### Finding a set volume per atom among crystals of space group P6/mmm

Which of 12 crystals of space group P6/mmm has a volume per atom of 18.6 Å³, within 1.0 Å³? Runs with PBE in VASP test one candidate at a time. The table gives the known mean atomic mass of each candidate.

```
candidate,mean atomic mass (u)
GaSb5,113.1
Ti2Ga3,61.0
Mg5SiN2,22.2
Na2Sr2Te3,86.3
Hf4Te,168.3
SnO3,41.7
NaPd,64.7
MgZrH4,19.9
CoSi2,38.4
WB3C2,40.0
GaP2,43.9
KZnI3,97.0
```

Earlier results for crystals of space group P6/mmm show a trend. Those with a higher mean atomic mass mostly have a larger volume per atom. This guides the choice of candidates. The search starts with Hf4Te. Result: 33.8 Å³. The last result is too high, so the search moves to a lower mean atomic mass. KZnI3 (97.0 u) gives 73.5 Å³. The result of KZnI3 contradicts the rule of thumb. It lies further from the target. The mean atomic mass is not the only factor. The search goes on. Since the result is above the target, I picked MgZrH4, whose mean atomic mass is lower, at 19.9 u. It came out at 12.5 Å³. A linear estimate places the target near a mean atomic mass of 27.6 u. The next candidate is Mg5SiN2 (22.2 u), the closest of those remaining, with a result of 17.9 Å³. It meets the target of 18.6 Å³ within the tolerance. The search stops after four runs.